Among 11 crystals of space group I-42d that contain sulfur, a crystal is sought whose density equals 2.4 g/cm³ to within 0.2 g/cm³. Candidates are calculated one after the other with HSE06 in the unnamed plane-wave code.

Prior to the search, the mean atomic mass of each candidate is known. These values are given below.

| candidate | mean atomic mass (u) |
|---|---|
| GeS2 | 45.58 |
| ScCuS2 | 43.16 |
| CuInS2 | 60.62 |
| LiBS2 | 20.47 |
| GaCuS2 | 49.35 |
| Ga2SiS | 49.90 |
| SiS2 | 30.74 |
| InAuS2 | 93.98 |
| GaAuS2 | 82.70 |
| AlAuS2 | 72.02 |
| LiInS2 | 46.47 |

For crystals of space group I-42d that contain sulfur, earlier results indicate that the density is mostly higher where the mean atomic mass is higher. The choice of the next candidate follows this.

The first candidate is GaAuS2, whose density comes out as 6.5 g/cm³. As the value exceeds the target, the next candidate is chosen with a lower mean atomic mass. This is LiBS2 (20.47 u), which yields 2.3 g/cm³. This crystal is the one looked for, and no further candidates need to be examined.